Which of 12 films with (111) faces had an electron affinity of 1.2 eV, within 0.2 eV? To find out, we calculated the electron affinity of one candidate at a time, using PBE in GPAW. Before starting, we collected the band gap of every candidate from earlier calculations, as shown in the following table.

```json
[
  {"candidate": "K2PdCl6(111)", "crystal structure": "Fm-3m", "film": "23.0 Å", "band gap (eV)": 1.214},
  {"candidate": "C(111)", "crystal structure": "diamond", "film": "22.7 Å, H-capped", "band gap (eV)": 2.556},
  {"candidate": "Cu2O(111)", "crystal structure": "Pn-3m", "film": "5.0 Å", "band gap (eV)": 0.744},
  {"candidate": "Si4Br(111)", "crystal structure": "–", "film": "13 Å, H-capped, Br at the surface", "band gap (eV)": 0.822},
  {"candidate": "Sr3H4Cl2(111)", "crystal structure": "–", "film": "10 Å, Cl at the surface", "band gap (eV)": 2.150},
  {"candidate": "Li4Cu2Te3(111)", "crystal structure": "–", "film": "11 Å, Cu at the surface", "band gap (eV)": 0.918},
  {"candidate": "Si3F(111)", "crystal structure": "–", "film": "10 Å, H-capped, F at the surface", "band gap (eV)": 0.921},
  {"candidate": "Rb2TeCl6(111)", "crystal structure": "Fm-3m", "film": "6.1 Å", "band gap (eV)": 2.760},
  {"candidate": "Ca2BrF3(111)", "crystal structure": "–", "film": "13 Å, Br at the surface", "band gap (eV)": 4.308},
  {"candidate": "Si4F(111)", "crystal structure": "–", "film": "13 Å, H-capped, F at the surface", "band gap (eV)": 0.841},
  {"candidate": "CaCl2(111)", "crystal structure": "fluorite", "film": "7.6 Å", "band gap (eV)": 5.126},
  {"candidate": "BaF2(111)", "crystal structure": "fluorite", "film": "10.9 Å", "band gap (eV)": 6.079}
]
```

We used a trend seen in earlier results for films with (111) faces: those with a larger band gap mostly had a smaller electron affinity. This guided which candidate we picked. The first candidate was Ca2BrF3(111), and its electron affinity came out as 3.2 eV. The result was above the target. We therefore picked BaF2(111), with a larger band gap of 6.079 eV, and got 1.2 eV. The value lay within the tolerance, so this crystal was the one, and the search was complete after two runs.